## Adjusting thickness of a film with (010) faces to set the mean nearest-neighbour distance of TaWSi4 (Cmmm)

Calculations with PBEsol in GPAW were used to find the thickness of a film with (010) faces that brings the mean nearest-neighbour distance of TaWSi4 (Cmmm) to 2.580 Å within 0.003 Å. The computed settings are restricted to 4, 8, 12 and 16 Å.

The search starts at 12 Å, with a result of 2.565 Å. The value is too low. To determine the direction of change, a second run at 4 Å was made, which gives 2.518 Å. Moving in the opposite direction, to 16 Å, gives 2.581 Å. This value lies within the tolerance of the target, and the search stops here.